The question is which of 8 crystals that contain iodine has a band gap of 1.194 eV, within 0.200 eV. The band gap is calculated with mBJ in VASP, one candidate at a time. Before these calculations, the structures had been relaxed with a different method, PBEsol. The table below gives the known mean atomic mass of each candidate.

| candidate | structure | mean atomic mass (u) |
|---|---|---|
| Cs2IF | P4/mbm | 102.93 |
| LuCuPI | P3m1 | 99.10 |
| LuCuBiI | P3m1 | 143.60 |
| Ca2PI | R-3m | 59.51 |
| InTl2I3 | Cmmm | 150.71 |
| TlAgI2 | I4/mcm | 141.51 |
| CsGeI3 | R3m | 117.25 |
| K2IClO6 | Pm | 33.65 |

Earlier results for crystals that contain iodine show that those with a higher mean atomic mass mostly have a smaller band gap. That is a useful guide when choosing the next candidate.

1. The first candidate is Cs2IF, and its band gap comes out at 5.610 eV.
2. We are above the target, so I chose InTl2I3, which has a higher mean atomic mass (150.71 u). The calculation gives 1.334 eV.

So this crystal is the one, found after two runs.